## Selecting from crystals of three elements by effective hole mass

Among 14 crystals of three elements, we look for an effective hole mass of 0.33 mₑ, allowing a tolerance of 0.02 mₑ. The effective hole mass is computed with HSE06 in VASP 6.6.1, one candidate at a time. Relaxation of the crystal structures had been carried out earlier, with r2SCAN. For each candidate, the minimum direct gap from earlier calculations is given in the table below.

\begin{tabular}{lrr}
\hline
candidate & structure & minimum direct gap (eV) \\
\hline
PtSbAs & P2\_13 & 0.8 \\
BSi2As & I-42d & 0.7 \\
Ca3SiO & Imma & 0.6 \\
Al2CO & P-4m2 & 2.3 \\
Mg3Hg2Te5 & I-4m2 & 1.4 \\
Cd6SeS5 & P3m1 & 1.7 \\
Al2CO & I-42d & 3.3 \\
NbTlPt & half-Heusler & 1.1 \\
Al2CO & R-3m & 1.8 \\
SrCa2Te3 & P-3m1 & 3.4 \\
NbGaPt & half-Heusler & 1.1 \\
B5As4P & R3m & 3.4 \\
LiBS2 & I-42d & 3.4 \\
ScIn2N3 & Immm & 2.4 \\
\hline
\end{tabular}

Earlier results for crystals of three elements show that those with a larger minimum direct gap mostly have a larger effective hole mass. This tendency guides the choice among the candidates.

Starting with LiBS2, we obtain an effective hole mass of 0.47 mₑ.

With the result above the target, we continue with ScIn2N3, whose minimum direct gap is smaller at 2.4 eV. It gives 0.44 mₑ.

The result lies above the target. Moving to a smaller minimum direct gap, we calculate Cd6SeS5 (minimum direct gap 1.7 eV) and find 0.46 mₑ.

With Cd6SeS5, the value moves away from the target rather than toward it, showing that the minimum direct gap is not the only factor. The search goes on. With the result above the target, we continue with NbTlPt, whose minimum direct gap is smaller at 1.1 eV. It gives 0.23 mₑ.

From the last two results, a linear estimate suggests a minimum direct gap of about 1.4 eV. We therefore calculate Mg3Hg2Te5, whose minimum direct gap of 1.4 eV is the closest left, and obtain 0.33 mₑ.

The search thus ends with this crystal, which meets the target within the tolerance.